Using CP2K 2026.2 with PBE, we search for the biaxial strain in the (001) plane at which the minimum direct gap of LuYTa2O8 (C2) comes to 4.07 eV within 0.02 eV. The geometries were taken from an earlier relaxation carried out with r2SCAN. The choice is restricted to the settings -2.4, -1.2, 0, +1.2 and +2.4 %, since runs are possible at these values only.

At 0 %, the starting point, the result is 4.22 eV.

This is too high, and a single run does not show which way to go, so a second run follows at +2.4 %. It gives 4.38 eV.

A linear estimate from the last two results puts the target near −2.2 %. We therefore run at −2.4 %, the closest available setting, and obtain 4.06 eV.

That is within the tolerance, so the search stops here.

Here are all of the runs from this part, in the order in which they were made.

| strain (%) | minimum direct gap (eV) |
|---|---|
| 0 | 4.22 |
| 2.4 | 4.38 |
| −2.4 | 4.06 |